At which biaxial strain in the (001) plane does the band gap of KTaO3 (cubic perovskite) reach 2.64 eV, within 0.01 eV? We answer this with a series of r2SCAN calculations in VASP 6.6.1. Runs were possible at -2.4, -1.2, 0, +1.2 and +2.4 % and at no other settings, which limits the question to these points.

The search opens with a run at 0 %, which gives 2.58 eV. Since the value is too low and one point gives no direction, we try +2.4 % next, which yields 2.41 eV. Drawing a straight line through the last two results places the target near -0.8 %. The run at -1.2 %, the nearest possible setting, gives 2.61 eV. The direction was right, the distance not yet sufficient, so the next run at -2.4 % gives 2.64 eV. The value is therefore acceptable, and the search concludes after four runs in total.